### Zr2HfNbO8 (R-3m): pressure required for a given lattice parameter c

Calculations with PET-OMat-S in UPET 0.3.1 are used to find the pressure at which the lattice parameter c of Zr2HfNbO8 (R-3m) equals 35.2338 Å to within 0.0200 Å. Runs can only be made at the following settings: 0, 2.5, 5 and 7.5 GPa.

A first run at 2.5 GPa gives a value of 35.1629 Å. The result so far is too low, and pressure usually shortens the lattice parameters. On that basis the search continues with 0 GPa, which returns 35.2845 Å. The search stops here without a result inside the tolerance. The target, 35.2338 Å, falls between the values from the neighbouring settings 0 GPa and 2.5 GPa. Setting 0 GPa gives the closest value, 35.2845 Å. By linear interpolation, the target would be reached at about 1.0 GPa.